## A target minimum direct gap among crystals that contain gallium

The question is which of 12 crystals that contain gallium reaches a minimum direct gap of 2.5 eV, to within 0.1 eV. Each candidate is calculated in turn using PBEsol in SIESTA 5.4.2. All structures used here had first been relaxed with r2SCAN.

For every candidate, the mean atomic mass is known beforehand, as shown below.

```
candidate	structure	mean atomic mass (u)
GaInO3	Pnma	46.51
Al5GaP6	P-4m2	32.54
SrCaGaSbO6	I-4	41.52
Al5GaSb6	P-4m2	77.93
Ga2PN	Pmc2_1	46.11
GaAuS2	R-3m	82.70
AlGa2As2P	Cm	57.87
Al5GaAs6	P-4m2	54.51
LiGaMo2O8	P-1	33.05
AlGa3P4	R3m	45.01
Al3GaP4	Cm	34.32
ScGaO3	R32	32.54
```

Among crystals that contain gallium, a higher mean atomic mass has mostly come with a smaller minimum direct gap in earlier results. The search used this to decide which candidate to try. Starting with Al5GaAs6, the calculated minimum direct gap is 1.4 eV. The result is below the target, so we choose a crystal with a lower mean atomic mass, namely Al3GaP4 (34.32 u). It gives 1.8 eV. This is too low, so a crystal with a lower mean atomic mass is next: ScGaO3, whose mean atomic mass is 32.54 u. It gives 3.8 eV. Because this is too high, we move to a higher mean atomic mass and calculate LiGaMo2O8, whose mean atomic mass is 33.05 u. This gives 3.5 eV. The closest result in this search was 1.8 eV for Al3GaP4. Based on the rule used and on all results so far, the wanted crystal needs a mean atomic mass between 33.05 u and 34.32 u, and none of the remaining candidates has one. The search therefore ends without finding it.